Using PBE in GPAW, we look for the pressure that brings the minimum direct gap of Tl3BiF6 (Fm-3m) to 2.51 eV, within 0.01 eV. Any answer must be taken from the settings that can actually be run, which are 0, 0.5, 1 and 2 GPa.

A first calculation at 0 GPa yields 2.63 eV. The first setting tried sits at the edge of the range, and the result was too high. Only settings on one side are left to try. 0.5 GPa comes next and yields 2.57 eV. A straight line through the last two runs reaches the target at about 1.00 GPa. The nearest available setting is 1 GPa, which gives 2.51 eV. This meets the target of 2.51 eV within the tolerance, so no further runs are needed.